# Locating a crystal with a set mean nearest-neighbour distance among crystals of space group Pmn2_1

Sought: one of 13 crystals of space group Pmn2_1 with a mean nearest-neighbour distance of 2.5933 Å, within 0.0300 Å. Candidates are calculated one at a time with PET-OMAD-S in UPET. The following table gives the known mean atomic mass of each candidate.

```
candidate  mean atomic mass (u)
ZnCdTe2                   108.2
ScVGaAs                    60.1
In2PBr                     85.1
Al2AsP                     40.0
MgHg2S3                    86.9
VWC                        82.3
ZrWO5                      50.7
InPd2Sb                   112.4
ZrMoO5                     38.2
InPd2Bi                   134.2
InPd2As                   100.6
InNi2Sb                    88.5
Ge7C                       65.1
```

Among crystals of space group Pmn2_1, those with a higher mean atomic mass have mostly had a larger mean nearest-neighbour distance in earlier results, and the search uses this. First candidate: ZrWO5. Its mean nearest-neighbour distance comes out as 1.8947 Å. The result lies below the target, so InPd2Sb is tried next, as its mean atomic mass is higher (112.4 u). It gives 2.6736 Å. Following a linear estimate, the target should lie at a mean atomic mass of about 106.0 u. No remaining crystal is closer to this than ZnCdTe2, at 108.2 u. Its result is 2.6764 Å. ZnCdTe2 gives a result further from the target, contrary to the rule of thumb. So more than mean atomic mass matters. With the value too high, a candidate with a lower mean atomic mass follows. InPd2As, whose mean atomic mass is 100.6 u, gives 2.5866 Å. This meets the target within the tolerance, so the search ends here with this crystal.